Among 8 crystals of space group R-3m that contain iodine, one with a band gap of 0.577 eV, within 0.070 eV, is sought. The band gap is calculated for one candidate after another with r2SCAN+rVV10 in VASP 6.6.1. Relaxation of the structures had been carried out beforehand with rev-vdW-DF2. Each candidate is listed below with its mean atomic mass, known in advance.

```
candidate   mean atomic mass (u)
SrGeI2F2                      75
NiI2                         104
GeBi2Sb2I2                   141
GeSnI2F2                      81
BaGeI2F2                      84
GePbI2F2                      95
SnPbI4                       139
La2GeI2                      121
```

Among crystals of space group R-3m that contain iodine, a smaller band gap is mostly seen where the mean atomic mass is higher, according to earlier results. This guides the selection.

1. As the first candidate, GeSnI2F2 is calculated, and its band gap comes out as 1.185 eV.
2. The value lies above the target. The next candidate, GePbI2F2, has a higher mean atomic mass (95 u) and yields 1.627 eV.
3. The value obtained for GePbI2F2 does not follow the expected tendency and moves away from the target. The mean atomic mass alone is thus not decisive, and the search proceeds. As the value is too high, La2GeI2 is calculated next, its mean atomic mass being higher at 121 u. The result is 0.573 eV.

This crystal matches the target of 0.577 eV, and the search is stopped.